**Finding the biaxial strain in the (0001) plane that gives GeSb2S4 (R-3m) a chosen in-plane stress**

The biaxial strain in the (0001) plane is adjusted until the in-plane stress of GeSb2S4 (R-3m) lies within 0.200 GPa of −0.737 GPa. Each run uses r2SCAN+rVV10 as implemented in the unnamed code. Only the settings -1, -0.5, +0.5 and +1 % are accessible in the calculations.

The search begins at +1 %, which gives 1.440 GPa. The value obtained so far was too high. It is known that more stretching needs more tensile stress. The next run therefore used −0.5 %, on the side this points to. It gave −0.766 GPa. The target was −0.737 GPa, and this result lies within the tolerance. The search therefore ends. Interpolation between the calculated points gives about −0.480 % for exactly −0.737 GPa.